**Finding a wanted maximum zone-centre phonon frequency without LO shift among crystals of space group P3m1**

Among 9 crystals of space group P3m1, one with a maximum zone-centre phonon frequency without LO shift of 370.4 cm⁻¹ is sought. The tolerance is 10.0 cm⁻¹. Candidates are calculated one after the other with PBEsol in GPAW. The bulk modulus of every candidate is known from earlier calculations. It is listed below.

```json
[
  {"candidate": "Zn2TeS", "bulk modulus (GPa)": 61},
  {"candidate": "Zn3Hg3Se2S4", "bulk modulus (GPa)": 63},
  {"candidate": "TiSi2C3", "bulk modulus (GPa)": 200},
  {"candidate": "Cd3Hg3Se5S", "bulk modulus (GPa)": 53},
  {"candidate": "MgZnO2", "bulk modulus (GPa)": 131},
  {"candidate": "LaCeO3", "bulk modulus (GPa)": 128},
  {"candidate": "MgZnCdS3", "bulk modulus (GPa)": 65},
  {"candidate": "NbWSiC", "bulk modulus (GPa)": 254},
  {"candidate": "Al3Sb2As", "bulk modulus (GPa)": 59}
]
```

Earlier results for crystals of space group P3m1 show a trend. Those with a higher bulk modulus mostly have a higher maximum zone-centre phonon frequency without LO shift. This guides the choice. The rule applies only to crystals of space group P3m1.

1. The opening candidate is NbWSiC, with a result of 647.6 cm⁻¹.
2. This lies above the target. The search moves to a lower bulk modulus. The candidate is MgZnO2 (131 GPa), and it gives 534.7 cm⁻¹.
3. The result is too high. Next comes MgZnCdS3, with a lower bulk modulus of 65 GPa. Its value is 369.1 cm⁻¹.

That is the crystal looked for. No further candidates are needed.